# Finding the share of P replaced by As that gives B2PN (P3m1) a chosen lattice parameter c

Problem: find the share of P replaced by As for which the calculated lattice parameter c of B2PN (P3m1) lies within 0.010 Å of 5.126 Å. Method: MACE-MPA-0, in MACE. Only the following settings are available for runs: 0, 33.3, 66.7 and 100 %.

At 0 %, the starting point, the result is 4.981 Å.

An initial calculation at the limit of the range gave a value below the target. Only settings in one direction are therefore left, and 66.7 % follows with 5.127 Å.

That is within the tolerance, and the search is complete.